## Picking one of the crystals of space group P3m1 that contain carbon by its density

Here is the question. Which of these 15 crystals of space group P3m1 that contain carbon has a density of 7.30 g/cm³, within 0.40 g/cm³? We calculate the density one candidate at a time, with PBEsol in the unnamed code. The mean atomic mass is available for all candidates. Here are the values:

| candidate | mean atomic mass (u) |
|---|---|
| HfSiC2 | 58 |
| TiSiC2 | 25 |
| ZrNb2CN2 | 53 |
| ZrSiC2 | 36 |
| Si7SnC8 | 26 |
| NbAlPC | 41 |
| NbSi3Ge2C2 | 43 |
| TaWCN | 98 |
| Ta2VWC2 | 103 |
| Ti2VCN2 | 31 |
| ZrTa3Al2C2 | 89 |
| HfSi4Ge2C3 | 47 |
| WC | 98 |
| NbVC | 52 |
| TiWSiC3 | 49 |

Here is a rule of thumb for crystals of space group P3m1 that contain carbon. When the mean atomic mass is higher, the density is mostly higher, too. Earlier results support this, and we use it to choose.

First up is ZrTa3Al2C2, which gives 10.04 g/cm³. The value is above the target. Next comes a crystal with a lower mean atomic mass: ZrNb2CN2, at 53 u. Its result is 7.88 g/cm³. A linear estimate from the last two points says the mean atomic mass should be about 43 u. The closest remaining candidate is NbSi3Ge2C2, with 43 u. Its result is 4.61 g/cm³. Draw a straight line through the last two results. It puts the target at a mean atomic mass of about 51 u. Of the crystals left, NbVC comes nearest, at 52 u. It gives 7.04 g/cm³. This meets 7.30 g/cm³ within the tolerance. So the search has found its crystal.